## The lattice parameter a of Pt2SnBi (P-6m2) as a function of share of Pt replaced by Au

At which share of Pt replaced by Au does the lattice parameter a of Pt2SnBi (P-6m2) come to 4.3222 Å, within 0.0080 Å? We answer this with PET-MAD-S 1.6 calculations in UPET 0.3.1. Calculations are available only at 0, 25, 50, 75 and 100 %.

A first run at 100 % returns 4.4177 Å. At the extreme setting the first result was too high, which leaves settings on one side only. The next run, at 75 %, gave 4.4152 Å. We continue in the same direction to 25 %, since the previous step did not go far enough. This gives 4.3276 Å. The result meets the target of 4.3222 Å within the tolerance, ending the search after three runs.

In order of execution, the runs are as follows.

\begin{tabular}{lr}
\hline
share replaced (\%) & a (Å) \\
\hline
100 & 4.4177 \\
75 & 4.4152 \\
25 & 4.3276 \\
\hline
\end{tabular}